This section searches 11 crystals of space group Cmmm that contain tungsten for a longitudinal speed of sound of 5.065 km/s within 0.040 km/s, calculating one candidate after another with EAM in LAMMPS 22 Jul 2025.

Known mean nearest-neighbour distance of the candidates (earlier calculations):

<table>
<tr><th>candidate</th><th>mean nearest-neighbour distance (Å)</th></tr>
<tr><td>CoW7</td><td>2.7098</td></tr>
<tr><td>TaW3</td><td>2.7425</td></tr>
<tr><td>TaW4Mo3</td><td>2.7391</td></tr>
<tr><td>ZrW</td><td>2.8836</td></tr>
<tr><td>TaW5</td><td>2.7439</td></tr>
<tr><td>WMo</td><td>2.7391</td></tr>
<tr><td>Ti3TaW4</td><td>2.7426</td></tr>
<tr><td>TaW</td><td>2.7895</td></tr>
<tr><td>ZrTiW12</td><td>2.7309</td></tr>
<tr><td>TaWMo4</td><td>2.7357</td></tr>
<tr><td>TaW7</td><td>2.7398</td></tr>
</table>

The choice is guided by earlier results for crystals of space group Cmmm that contain tungsten, in which a larger mean nearest-neighbour distance was mostly accompanied by a lower longitudinal speed of sound.

Calculation begins with TaW3, which gives 4.897 km/s. Too low. Next: ZrTiW12, with a smaller mean nearest-neighbour distance (2.7309 Å). Result: 5.033 km/s. With 5.033 km/s, ZrTiW12 meets the target of 5.065 km/s after two runs.